## Which of the point defects in crystals that contain tellurium has the wanted maximum gap near the Fermi level

This search looks among 15 point defects in crystals that contain tellurium for a maximum gap near the Fermi level of 0.47 eV, within 0.05 eV, calculating one candidate at a time with PBEsol in CP2K.

Values of the distance to the site's neighbours from earlier calculations are collected below for all candidates.

| candidate | crystal structure | defect | mean distance to neighbours (Å) |
|---|---|---|---|
| Sn2Pb4Te5Se | P3m1 | Ag-doped, cell of 36 atoms | 3.06 |
| Sc2Te2Se | – | 12.5% Ge, sheet | 2.59 |
| SnTe | rock salt | 12.5% S | 3.07 |
| GePbTeS | R3m | Bi-doped, cell of 28 atoms | 2.83 |
| ZnTe | zinc blende | 3.7% Cl | 2.65 |
| GeTe | – | 5.56% Sb, sheet | 3.02 |
| PbTe | rock salt | Lu-doped, cell of 32 atoms | 3.08 |
| CdHg4Te5 | I-4m2 | Bi-doped, cell of 30 atoms | 3.07 |
| Cs2TeCl6 | Fm-3m | In-doped, cell of 36 atoms | 2.54 |
| CdTe | wurtzite | 12.5% Ge | 2.65 |
| WMoTeS3 | – | 16.7% Ta, sheet | 2.42 |
| ZnCdTe2 | P-4m2 | Ga-doped, cell of 32 atoms | 2.76 |
| Zn2TeSe | P-4m2 | 12.5% Sb | 2.58 |
| Cd4Te3Se | P-43m | Bi-doped, cell of 32 atoms | 2.85 |
| VAg3Te4 | P-43m | 12.5% Bi | 2.79 |

The choice is guided by earlier results for point defects in crystals that contain tellurium: those with a larger distance to the site's neighbours mostly have a smaller maximum gap near the Fermi level.

Starting with Bi-doped Cd4Te3Se, the maximum gap near the Fermi level comes out as 0.23 eV.

Since the result is too low, Ga-doped ZnCdTe2 is chosen for its smaller distance to the site's neighbours (2.76 Å). It gives 0.47 eV.

The search is complete, since this crystal's result is within the tolerance.